Identification of a crystal with a specified Young's modulus among crystals of three elements

From a set of 11 crystals of three elements, a crystal with a Young's modulus of 56.69 GPa, within 5.00 GPa, is to be found by successive PBEsol calculations with VASP.

Earlier calculations provide the mean nearest-neighbour distance of every candidate, and these values are collected below.

| candidate | structure | mean nearest-neighbour distance (Å) |
|---|---|---|
| Cd4Te3Se | Pmm2 | 2.7279 |
| ScAl3O6 | R-3 | 1.8797 |
| SrCuN | P6_3/mmc | 2.3539 |
| HfAlPd2 | P6_3/mmc | 2.6232 |
| LaPd2Pb | P4/mmm | 3.0351 |
| SrAu2Si2 | I4/mmm | 2.6409 |
| BaMg2P2 | P-3m1 | 2.7454 |
| In3SbP2 | P3m1 | 2.6051 |
| NiCuSi | half-Heusler | 2.3257 |
| NbCoPb | half-Heusler | 2.5883 |
| K4I3F | Pm-3m | 3.4009 |

Earlier results for crystals of three elements show that a larger mean nearest-neighbour distance mostly goes with a lower Young's modulus, and this trend is used to guide the choice of candidates. The first candidate, SrAu2Si2, yields a Young's modulus of 118.16 GPa. The result lies above the target, and the next candidate is therefore LaPd2Pb, whose mean nearest-neighbour distance is larger at 3.0351 Å. A value of 55.96 GPa is obtained. This result is within the tolerance, so this crystal was identified as the one sought.